### Tuning the lattice parameter a of NbAs (I4_1md) through the pressure

The task was to set the pressure so that NbAs (I4_1md) had a lattice parameter a of 3.458 Å, within 0.003 Å. Calculations with PBE in GPAW 26.7.0 answered it. The answer had to come from runs at 0, 2.5, 5 and 10 GPa. Those were the only settings allowed.

A first run at 0 GPa came out at 3.470 Å. Pressure usually shortens the lattice parameters. The value so far was too high, so this fixed the side to search. We ran 5 GPa and obtained 3.444 Å. From the last two runs, a straight line gave about 2.3 GPa. We took 2.5 GPa, the closest available. It gave 3.457 Å. This lay within the tolerance of the target, so we stopped.

All runs described above are collected here, in the order in which they were done.

| pressure (GPa) | a (Å) |
|---|---|
| 0 | 3.470 |
| 5 | 3.444 |
| 2.5 | 3.457 |